## Picking one of the crystals that contain bismuth by its maximum zone-centre phonon frequency without LO shift

I looked for a crystal among 12 crystals that contain bismuth whose maximum zone-centre phonon frequency without LO shift is 195 cm⁻¹ to within 20 cm⁻¹, computing one at a time with LDA in VASP 6.6.1.

Each candidate's volume per atom, from earlier calculations:

\begin{tabular}{lrr}
\hline
candidate & structure & volume per atom (Å³) \\
\hline
SnPbBi2O6 & R3 & 15.085 \\
BiPS4 & I-4 & 22.638 \\
BaMg2Bi2 & P-3m1 & 32.512 \\
LiPbBi & half-Heusler & 31.355 \\
BaPb2Bi2 & P-3m1 & 36.541 \\
LiBiF4 & R-3m & 12.752 \\
AlInBiP & Pm & 27.604 \\
Al2BiAs & P3m1 & 26.622 \\
Ga4BiSb2P & I-4 & 26.142 \\
Na3Bi & P6\_3/mmc & 28.800 \\
NaBiF4 & R-3m & 14.056 \\
AlPb2BiO6 & P4/mmm & 12.694 \\
\hline
\end{tabular}

Going by past results for crystals that contain bismuth, those with a larger volume per atom mostly show a lower maximum zone-centre phonon frequency without LO shift, and the candidate is chosen accordingly.

LiPbBi goes first and gives a maximum zone-centre phonon frequency without LO shift of 170 cm⁻¹. As the value fell short of the target, Na3Bi, whose volume per atom is smaller at 28.800 Å³, was calculated next and gave 196 cm⁻¹. So this one matches 195 cm⁻¹, and the search ends here.